Question: which of the 12 crystals that contain tin has a maximum zone-centre phonon frequency without LO shift of 490.5 cm⁻¹, within 10.0 cm⁻¹? I calculate the maximum zone-centre phonon frequency without LO shift with CHGNet 0.3.0 in the chgnet package, one candidate at a time.

I collect the bulk modulus of each candidate from earlier calculations in the table below.

```
candidate                  bulk modulus (GPa)
Na2CoSnO4 (C2/m)                           74
WSn3O8 (P2)                                40
W2SnO8 (Cmmm)                             236
CuSnPF (P4/mmm)                            71
SrSnO3 (cubic perovskite)                 158
SnO2 (rutile)                             148
WSn3Pb3O12 (R3)                            93
Sr2MnSnO6 (P4/mmm)                        124
MgSnO3 (cubic perovskite)                 198
SnPbO3 (cubic perovskite)                 137
BaSnSO2 (P4/mmm)                          104
AgSn2SbO6 (R3)                             76
```

Earlier results for crystals that contain tin show that those with a higher bulk modulus mostly have a higher maximum zone-centre phonon frequency without LO shift. I use this to choose the next candidate. The first crystal I calculate is SnPbO3, with a maximum zone-centre phonon frequency without LO shift of 544.3 cm⁻¹. Above target, so I go to Sr2MnSnO6, with a lower bulk modulus of 124 GPa, and get 611.0 cm⁻¹. Against the rule of thumb, Sr2MnSnO6 takes me further from the target. The bulk modulus alone does not decide it, and I go on. Since the value is too high, I pick AgSn2SbO6, whose bulk modulus is lower at 76 GPa. Result: 578.6 cm⁻¹. Too high. I switch to a lower bulk modulus, choosing WSn3O8 at 40 GPa: 487.0 cm⁻¹. This is the crystal sought. Search finished after four runs.